Matching a target basal-plane lattice thermal conductivity at 300 K within crystals that contain indium

The aim is to find, among 14 crystals that contain indium, a crystal whose basal-plane lattice thermal conductivity at 300 K is within 1.00 W/(m K) of 39.70 W/(m K). Each candidate is calculated in turn with PET-MAD-S 1.6 in UPET. Previously calculated transverse speeds of sound of the candidates are given in the table below.

| candidate | structure | transverse speed of sound (km/s) |
|---|---|---|
| GaIn6Sb7 | R3m | 1.969 |
| GaIn2As2P | I-4m2 | 2.449 |
| Al2GaInSb4 | P3m1 | 2.294 |
| YAl2InN4 | I-4 | 3.609 |
| GaIn6P7 | R3m | 2.608 |
| LuScInN3 | I4mm | 3.938 |
| In5SbAsP3 | R3m | 2.251 |
| GaIn5Sb6 | P3m1 | 1.931 |
| AlInAs2 | P-4m2 | 2.569 |
| Al2GaIn2As5 | R3m | 2.603 |
| Al3GaInSb5 | R3m | 2.294 |
| Al3GaInN5 | R3m | 4.601 |
| InAlSb2 | R3m | 2.127 |
| InCuO2 | R-3m | 2.388 |

For crystals that contain indium, earlier results indicate that the basal-plane lattice thermal conductivity at 300 K is mostly higher where the transverse speed of sound is higher. This guides the choice.

Al3GaInSb5 comes first and gives 20.29 W/(m K). The value falls short of the target, so GaIn6P7, with a higher transverse speed of sound of 2.608 km/s, comes next and gives 39.16 W/(m K). It is thus the crystal sought, identified after two runs.